At what strain along [110] under uniaxial stress does the volume per atom of GaCuTe2 (I-42d) reach 28.29 Å³, to within 0.01 Å³? In this example we answer that question with PET-OMat-S calculations in UPET. We are limited to a fixed set of settings here, namely -0.5, 0, +0.5 and +1 %, so no other values can be chosen.

Our first calculation is at 0 %. The result is 28.20 Å³.

At the moment the value is too low. It helps to recall that stretching a crystal usually gives it more volume. Following this, we choose +0.5 %, and the result is 28.27 Å³.

We are getting closer, but not yet there. Going further, to +1 %, gives 28.33 Å³.

The settings +0.5 % and +1 % are neighbours, and the target of 28.29 Å³ lies between their results, but neither result is within the tolerance. The closest is +0.5 %, with 28.27 Å³. A straight line between the two results would reach the target at about +0.67 %.